**Which of the films with (101) faces reaches a target minimum direct gap**

Calculations with r2SCAN, run in the unnamed plane-wave code, are made one candidate at a time to find which of 9 films with (101) faces reaches a minimum direct gap of 1.735 eV, within 0.200 eV. Earlier calculations give the mean nearest-neighbour distance for every candidate, as shown in the table.

\begin{tabular}{lrrr}
\hline
candidate & crystal structure & film & mean nearest-neighbour distance (Å) \\
\hline
LiCuS(101) & P4\_2/mmc & 12.7 Å & 2.326 \\
BeO(101) & P4\_2/mnm & 11.6 Å & 1.572 \\
HfGeO4(101) & I4\_1/a & 4.4 Å & 1.791 \\
BaAlGeF(101) & P4/nmm & 7.7 Å & 2.527 \\
LaNbO4(101) & I4\_1/a & 4.9 Å & 1.918 \\
SrB2C2(101) & I4/mcm & 8.9 Å & 1.736 \\
ZrO2(101) & P4\_2/nmc & 8.8 Å & 2.065 \\
Sr3Al2O6(101) & I4/mmm & 11.0 Å & 2.022 \\
BiVO4(101) & I4\_1/a & 4.7 Å & 1.773 \\
\hline
\end{tabular}

Earlier results for films with (101) faces show that those with a larger mean nearest-neighbour distance mostly have a smaller minimum direct gap. This guides the choice of candidates.

We start with BeO(101), which gives 6.271 eV. Since the value is too high, we turn to LiCuS(101), with a larger mean nearest-neighbour distance of 2.326 Å. The result is 1.257 eV. Since the value is too low, we turn to ZrO2(101), with a smaller mean nearest-neighbour distance of 2.065 Å. The result is 4.329 eV. No match was found. The expected mean nearest-neighbour distance lies between 2.065 Å and 2.326 Å, based on the results collected and on the rule that steered the search. None of the candidates not yet tried falls inside this interval. The one that came closest was LiCuS(101), with 1.257 eV.